## Finding a target longitudinal speed of sound among crystals that contain cadmium

We search 8 crystals that contain cadmium for a longitudinal speed of sound of 3.218 km/s, within 0.060 km/s. The calculations use PET-OMat-S in UPET. One candidate is done at a time.

The mean atomic mass is known for all of them. It is listed below.

```json
[
  {"candidate": "ZnCd2CuO4 (P3m1)", "mean atomic mass (u)": 52.22},
  {"candidate": "MgCd2Se2S (P-3m1)", "mean atomic mass (u)": 73.19},
  {"candidate": "CdAg2Au (P3m1)", "mean atomic mass (u)": 131.28},
  {"candidate": "K5Cd2As3 (I4/mmm)", "mean atomic mass (u)": 64.51},
  {"candidate": "In2CdSnP4 (I-42m)", "mean atomic mass (u)": 73.08},
  {"candidate": "MgCdHg2Te3S (Aem2)", "mean atomic mass (u)": 119.09},
  {"candidate": "ZnCd4Te3S2 (R3m)", "mean atomic mass (u)": 96.19},
  {"candidate": "ZnCdSe2 (R3m)", "mean atomic mass (u)": 83.93}
]
```

In crystals that contain cadmium, the longitudinal speed of sound is mostly lower where the mean atomic mass is higher. Earlier results show this, and we use it to choose.

1. Start with In2CdSnP4. Result: 4.631 km/s.
2. Since the result is too high, the next candidate has a higher mean atomic mass. This is MgCdHg2Te3S, with 119.09 u. Its result: 3.017 km/s.
3. The result is below the target. So the next pick is ZnCdSe2, with a lower mean atomic mass of 83.93 u. It gives 3.798 km/s.
4. Too high. Next comes a crystal with a higher mean atomic mass, ZnCd4Te3S2 (96.19 u). Result: 3.459 km/s.

After four runs, no crystal was found. The wanted crystal should have a mean atomic mass from 96.19 u to 119.09 u. This follows from the results and from the rule that guided the search. None of the remaining candidates falls in that window. The nearest value came from MgCdHg2Te3S: 3.017 km/s.